This search goes through 10 crystals that contain aluminium, one at a time, until one shows a c-axis lattice thermal conductivity at 300 K of 92 W/(m K) within 2 W/(m K). Method: PET-MAD-S 1.6 in UPET 0.3.1. Each candidate and its Debye temperature, computed earlier:

| candidate | elastic Debye temperature (K) |
|---|---|
| AlGa2As3 (I-4m2) | 338.66 |
| ScAl2InN4 (I-4) | 605.87 |
| Al2BAsP2 (P3m1) | 556.75 |
| AlGa2N3 (I-4m2) | 704.61 |
| Al2GaP3 (P3m1) | 488.38 |
| Al2GaIn2P5 (R3m) | 378.64 |
| Al5SbAsP3 (R3m) | 417.75 |
| Al4AsP3 (R3m) | 489.40 |
| Al3B2As3P2 (R3m) | 516.96 |
| Al2HgS4 (I-4) | 285.17 |

Earlier results for crystals that contain aluminium show that those with a higher Debye temperature mostly have a higher c-axis lattice thermal conductivity at 300 K. This guides the choice. The search begins with Al2BAsP2, whose c-axis lattice thermal conductivity at 300 K is 52 W/(m K). Since the value is too low, AlGa2N3 is tried next for its higher Debye temperature of 704.61 K. It gives 91 W/(m K). The search ends here, with this crystal as the answer.